Search among crystals that contain nitrogen for a set band gap

Search among 12 crystals that contain nitrogen for a band gap of 4.5 eV, tolerance 0.1 eV. Method: HSE06@PBE in GPAW, one candidate per run. All geometries come from a prior relaxation with PBEsol. The table lists the known mean atomic mass of each candidate.

```
candidate         mean atomic mass (u)
MgGe2PbN4 (Cm)                   54.10
YAl2Ga2InN6 (Cm)                 40.10
YAl7N8 (Cmmm)                    24.36
MgIn2GeN4 (I-4)                  47.83
Si5GeN8 (Cc)                     23.22
Hf3Ge3N8 (P-6)                   61.82
YGaN2 (P-4m2)                    46.66
K2S3N2O3 (Pm)                    25.04
Ca4ZnCdN4 (Cmmm)                 39.41
CdCN2 (I-42d)                    38.11
Ta3NbN4O4 (P1)                   62.98
Mg3ZnSi4N8 (P1)                  22.67
```

In earlier results for crystals that contain nitrogen, mean atomic mass and band gap mostly move in opposite directions. A higher mean atomic mass points to a smaller band gap. The next candidate is picked on that basis.

First candidate: K2S3N2O3. Its band gap is 2.1 eV. Below target. Next candidate: Mg3ZnSi4N8, whose mean atomic mass is lower at 22.67 u. Result: 5.2 eV. Too high, so we look for a higher mean atomic mass. YAl7N8 has 24.36 u. It gives 4.6 eV. This is the crystal in question, and the search is done.